# Finding the biaxial strain in the (001) plane that gives ZrHfO4 (Cmmm) a target maximum zone-centre phonon frequency without LO shift

For ZrHfO4 (Cmmm), the biaxial strain in the (001) plane is changed until the maximum zone-centre phonon frequency without LO shift comes to 821 cm⁻¹, within 3 cm⁻¹. Method: PBEsol. Program: VASP 6.6.1. Runs are available only at -3, -2, -1 and 0 %.

The first run is at −3 %. It gives 838 cm⁻¹. The first run sat at an extreme setting and came out too high. That leaves settings on one side only. −2 % is next. It gives 820 cm⁻¹. That is close enough to 821 cm⁻¹. Search done after two runs.